To identify which of 17 crystals that contain lead reaches a formation energy of −0.8412 eV/atom within 0.1000 eV/atom, the formation energy is calculated candidate by candidate with PBEsol as implemented in VASP. Known values of the mean atomic mass for the candidates are collected in the following table.

| candidate | structure | mean atomic mass (u) |
|---|---|---|
| ZrNb2Pb3O9 | Cm | 70 |
| ScTaPb2O6 | Amm2 | 74 |
| Si3Ge5SnPb | Cm | 77 |
| BaPbF6 | R-3m | 57 |
| Pb4SeS3 | I4/mmm | 125 |
| Ge4Sn5PbC2 | C2 | 93 |
| HgPb3Te3S | Pmm2 | 155 |
| Ba2ZrPbO6 | I4/m | 67 |
| PdPb3O4 | I4/mmm | 99 |
| PbS | rock salt | 120 |
| Cs2Pb2BrCl5 | I4/mmm | 94 |
| ZrNbPb2O6 | P4mm | 69 |
| Sr2CaPbO | P4/mmm | 88 |
| Fe2PbO4 | Ama2 | 55 |
| CdPb3 | Cu3Au type | 184 |
| CaSn2Pb | P4/mmm | 121 |
| SrIr2PbO6 | P-6m2 | 78 |

The choice of candidates was guided by earlier results for crystals that contain lead, according to which those with a higher mean atomic mass mostly show a higher formation energy. For Pb4SeS3, the first crystal calculated, the formation energy comes out as −0.5423 eV/atom. The value is too high, and PbS, having a lower mean atomic mass of 120 u, is therefore examined. It gives −0.5530 eV/atom. The result lies above the target. Accordingly, PdPb3O4, whose mean atomic mass of 99 u is lower, is calculated next and gives −0.8199 eV/atom. The target of −0.8412 eV/atom is reached within the tolerance, and the search was completed after three runs with this crystal.